The aim was to find, among 10 crystals that contain silicon, a crystal whose minimum direct gap equals 3.2 eV to within 0.1 eV. Each candidate was calculated in turn using PBE in CP2K 2026.2.

The mean atomic mass of every candidate is known in advance and is given in the following table.

| candidate | structure | mean atomic mass (u) |
|---|---|---|
| Si3PbO8 | Cmmm | 35.0 |
| In2SiGeO7 | Pm | 40.2 |
| SiSn3C4 | P-43m | 54.0 |
| ZrSi4C5 | R3m | 26.4 |
| Si3GeO8 | P2/m | 23.7 |
| SiPbO4 | I-4 | 49.9 |
| MgZnSiSe4 | C2/m | 62.0 |
| ZrSi5Ge6 | C2 | 55.6 |
| Zr2Si3O10 | Imm2 | 28.4 |
| AlCuSi2O6 | C2/c | 24.3 |

The selection relied on a trend seen in earlier results for crystals that contain silicon, in which a higher mean atomic mass usually accompanies a smaller minimum direct gap.

We began with ZrSi5Ge6, for which the minimum direct gap was calculated to be 0.5 eV. The result lies below the target. The next candidate, ZrSi4C5, has a lower mean atomic mass (26.4 u) and gave 0.7 eV. With the result below the target, the search moved to Si3GeO8, whose mean atomic mass is lower at 23.7 u, and obtained 3.2 eV. As the value lies within the tolerance, this is the crystal sought, found after three runs.